Calculations with MACE-MPA-0 in MACE were made for one candidate after another, to find among 11 crystals that contain tellurium one with a volume per atom of 29.200 Å³ within 0.300 Å³.

The known values of mean atomic mass for the candidates were:

| candidate | structure | mean atomic mass (u) |
|---|---|---|
| Hg5TeS4 | I-4m2 | 125.9 |
| InTe | Pnnm | 121.2 |
| SnBi2Te2S2 | I-4m2 | 122.3 |
| Ga2GeTe | R3m | 84.9 |
| SnPb4TeSe4 | R3m | 139.1 |
| AgInTe2 | P3m1 | 119.5 |
| Ga3Te4 | Fd-3m | 102.8 |
| SnPbTe2 | C2/m | 145.3 |
| Na4TeO5 | P-1 | 30.0 |
| GeSnTe2 | C2/m | 111.6 |
| ZnPb4Te5 | C2/m | 153.2 |

In earlier results for crystals that contain tellurium, those with a higher mean atomic mass had mostly shown a larger volume per atom. The candidates were selected on this basis.

1. First, SnBi2Te2S2 was calculated, giving 30.556 Å³.
2. Since the value was above the target, the search moved to a lower mean atomic mass with GeSnTe2, at 111.6 u, which gave 29.788 Å³.
3. A linear estimate from the last two results placed the target near a mean atomic mass of 103.4 u. The closest remaining candidate was Ga3Te4, at 102.8 u, which gave 29.268 Å³.

This crystal was the one sought, and no further candidates were examined.